**Finding a target maximum gap near the Fermi level among point defects in crystals that contain zinc**

My aim was to find a crystal among 8 point defects in crystals that contain zinc with a maximum gap near the Fermi level of 0.265 eV, allowing a deviation of 0.060 eV. Each candidate was calculated separately with r2SCAN in VASP.

The following table shows the distance to the site's neighbours of the candidates, as known from earlier calculations.

| candidate | crystal structure | defect | mean distance to neighbours (Å) |
|---|---|---|---|
| ZnCd2HgTe4 | P3m1 | As-doped, cell of 32 atoms | 2.54 |
| Zn2CdS3 | P3m1 | Al-doped, cell of 24 atoms | 2.28 |
| MgZn5O6 | C222 | Cl-doped, cell of 24 atoms | 2.38 |
| CdZnS2 | P-4m2 | Ga-doped, cell of 32 atoms | 2.36 |
| ZnCu2GeSe4 | I-42m | 12.5% Pb | 2.85 |
| MgZn2CdS4 | P3m1 | 6.25% P | 2.43 |
| ZnSiO3 | R3m | 8.33% N | 1.81 |
| ZnSnSb2 | I-42d | Al-doped, cell of 32 atoms | 2.69 |

My choice was guided by a trend in earlier results for point defects in crystals that contain zinc: those with a larger distance to the site's neighbours mostly have a smaller maximum gap near the Fermi level. The first candidate I calculated was As-doped ZnCd2HgTe4, and its maximum gap near the Fermi level came out as 0.592 eV. Since the result was above the target, I moved to a larger distance to the site's neighbours and tried Al-doped ZnSnSb2 (2.69 Å), which gave 0.288 eV. This crystal matches the target of 0.265 eV within the tolerance, which ended my search.